Our task is to find, among 10 oxygen-doped crystals that contain nitrogen, a crystal whose substitution energy equals -0.289 eV within 0.070 eV. Calculations with PBEsol in VASP are carried out for one candidate at a time.

The table below lists the change in volume per atom of the candidates, as obtained in earlier calculations.

| candidate | crystal structure | defect | change in volume (%) |
|---|---|---|---|
| YScAlInN4 | Cm | O-doped, cell of 32 atoms | -0.11 |
| Sc3AlN4 | Cmmm | O-doped, cell of 32 atoms | -0.29 |
| AlBN2 | Pm | O-doped, cell of 32 atoms | 2.79 |
| ZrTaCN | P4/mmm | O-doped, cell of 32 atoms | 0.25 |
| HfNbN2 | P-6m2 | O-doped, cell of 36 atoms | 0.14 |
| Zr3CN | R3c | O-doped, cell of 30 atoms | -0.06 |
| ScInN2 | R-3m | O-doped, +1.2% biaxial strain in the (0001) plane, cell of 28 atoms | 0.54 |
| Re2N | P6_3/mmc | O-doped, cell of 24 atoms | 0.88 |
| ScIn3N4 | P3m1 | O-doped, cell of 32 atoms | 0.61 |
| Si2SnN4 | Cc | O-doped, cell of 28 atoms | 0.46 |

Earlier results for oxygen-doped crystals that contain nitrogen show that those with a larger change in volume per atom mostly have a higher substitution energy as well. This guides the choice of the next candidate. Starting with O-doped Si2SnN4, we obtain -1.144 eV. This is too low, so a crystal with a larger change in volume per atom is taken next: O-doped Re2N, with a change in volume per atom of 0.88 %. It gives -0.255 eV. The value is within the tolerance of the target, and this crystal is the one sought.